Task: find the biaxial strain in the (001) plane at which ZrHf4W3C8 (Cm) has a strain normal to the plane of 0.9 %, give or take 0.2 %. Each run uses PBEsol in VASP. Runs are only possible at -2.4, -1.2, +1.2 and +2.4 %.

At -2.4 %, the starting point, the value is 1.7 %.

The result so far is too high. Physics gives a guide here: a crystal that is stretched in a plane usually gets thinner across it. Following it, we choose +1.2 % and obtain -0.8 %.

A straight line through the last two runs reaches the target at about -1.2 %. The nearest setting available is -1.2 %. It gives 0.8 %.

At -1.2 % the result, 0.8 %, is on target. We stop here, after three runs.